Calculations with MS2 in GPAW are used to find the biaxial strain in the (110) plane at which the mean nearest-neighbour distance of CrCo2Ge (Heusler) is 2.422 Å, within 0.006 Å. Calculations can be carried out only at -4.5, -3, -1.5 and 0 %.

The search begins at -4.5 %, where the value is 2.351 Å.

The current value is too low. It is known that stretching a crystal usually moves its atoms apart. The search therefore moves to -3 %, which yields 2.388 Å.

The straight line through the two most recent results meets the target at roughly -1.6 %. At -1.5 %, the nearest setting that can be used, the calculation gives 2.425 Å.

This value meets the target of 2.422 Å within the tolerance, and no further run is needed.

All runs discussed in this section are summarised in the table below, in the order of execution.

```
strain (%)  mean nearest-neighbour distance (Å)
-4.5                                      2.351
-3                                        2.388
-1.5                                      2.425
```